### Which of the crystals of three elements meets the effective electron mass target

Goal: find which of 8 crystals of three elements has an effective electron mass of 0.27 mₑ, within 0.02 mₑ. The effective electron mass is calculated for one candidate at a time with r2SCAN+SOC in VASP. Before these runs, all structures were relaxed using r2SCAN.

Earlier calculations give the minimum direct gap of every candidate:

```
candidate	minimum direct gap (eV)
SrSnO3 (cubic perovskite)	2.91
BaCu2Se2 (I4/mmm)	0.63
CsLi3S2 (P-3m1)	3.29
Cd2TeSe (P-4m2)	0.70
MgWN2 (P6_3/mmc)	1.67
Ca2AsI (P3m1)	2.48
Si2Ge3Sn (Imm2)	0.81
MgZrN2 (P3m1)	3.39
```

The choice follows earlier results for crystals of three elements: those with a larger minimum direct gap mostly have a larger effective electron mass as well. Ca2AsI is calculated first and gives 0.76 mₑ. The value lies above the target. A smaller minimum direct gap is called for, and BaCu2Se2, at 0.63 eV, gives 0.26 mₑ. Close enough to 0.27 mₑ, so this crystal is the one looked for.